### Shear strain between [11-20] and [1-100] as a control parameter for the band gap of La2SO2 (P-3m1)

The shear strain between [11-20] and [1-100] at which the band gap of La2SO2 (P-3m1) reaches 2.789 eV, within 0.005 eV, was determined from LDA calculations performed with CP2K. The search is limited to the values 0, +2.25, +4.5 and +6.75 %, at which calculations can be performed.

The search was started at 0 %, where 2.829 eV was found. The first run sat at the edge of the available settings and exceeded the target. The search therefore moved inward to +4.5 %, where the result was 2.748 eV. From a straight line through the two most recent points, the target is expected at about +2.2 %. The run at +2.25 %, the nearest available setting, yielded 2.792 eV. Agreement within the tolerance was thereby reached after three runs, and the search was ended.